# Reaching a target mean nearest-neighbour distance in ZrNiSn (half-Heusler) by varying the biaxial strain in the (001) plane

We want the biaxial strain in the (001) plane at which ZrNiSn (half-Heusler) has a mean nearest-neighbour distance of 2.6382 Å. A deviation of up to 0.0030 Å is acceptable. The calculations use PBEsol in GPAW. Runs are available only at -2, -1, 0, +1 and +2 %.

At 0 %, the first run yields 2.6256 Å. At this point the value is too low. A known fact helps here: stretching a crystal usually moves its atoms apart. It points the search toward +2 %. The value for +2 % is 2.6517 Å. Draw a straight line through the last two results. It meets the target near +1.0 %. We run the nearest setting, +1 %, and get 2.6384 Å. The result is close enough to 2.6382 Å. The search is complete after three runs.